The goal is to find the biaxial strain in the (0001) plane at which the density for CoSn (P6/mmm) comes to 8.975 g/cm³, within 0.020 g/cm³. I ran LDA calculations in SIESTA at several settings. Only 0, +1.2, +2.4 and +3.6 % are available as settings for the runs, so intermediate values can't be checked directly.

Starting at +3.6 %, the result is 8.668 g/cm³. The current value is too low, and stretching a crystal usually lowers its density. That makes +1.2 % the sensible next step. It gave 8.983 g/cm³. That sits within the tolerance of the target, so no further runs are needed. Total: two runs. Interpolated between the runs, the setting for exactly 8.975 g/cm³ is about +1.26 %.